We search 10 crystals with the half-Heusler structure for a bulk modulus of 80.57 GPa, within 5.00 GPa, calculating one candidate at a time with PBEsol in Quantum ESPRESSO.

Previous calculations supply the following values of mean nearest-neighbour distance:

```json
[
  {"candidate": "TaIrSn", "mean nearest-neighbour distance (Å)": 2.668},
  {"candidate": "ScRhS", "mean nearest-neighbour distance (Å)": 2.533},
  {"candidate": "TiCoSb", "mean nearest-neighbour distance (Å)": 2.519},
  {"candidate": "TaTlPt", "mean nearest-neighbour distance (Å)": 2.704},
  {"candidate": "ZrCoP", "mean nearest-neighbour distance (Å)": 2.442},
  {"candidate": "LiAgTe", "mean nearest-neighbour distance (Å)": 2.816},
  {"candidate": "MgAuSb", "mean nearest-neighbour distance (Å)": 2.793},
  {"candidate": "CaMgGe", "mean nearest-neighbour distance (Å)": 2.905},
  {"candidate": "HfGaAu", "mean nearest-neighbour distance (Å)": 2.681},
  {"candidate": "HfPtGe", "mean nearest-neighbour distance (Å)": 2.647}
]
```

Within crystals with the half-Heusler structure, earlier results link a larger mean nearest-neighbour distance to a lower bulk modulus in most cases. This points the search to the next candidate. Starting with CaMgGe, we obtain a bulk modulus of 44.24 GPa. Since the value falls short of the target, LiAgTe follows, with a smaller mean nearest-neighbour distance of 2.816 Å. It yields 46.45 GPa. To raise the result, we choose TaTlPt, whose mean nearest-neighbour distance of 2.704 Å is smaller. The calculation gives 171.56 GPa. Based on a straight line through the last two values, the target lies at a mean nearest-neighbour distance of approximately 2.785 Å. The closest candidate not yet calculated is MgAuSb, at 2.793 Å, and its result is 80.08 GPa. This result lies within the tolerance, which identifies the crystal being searched for.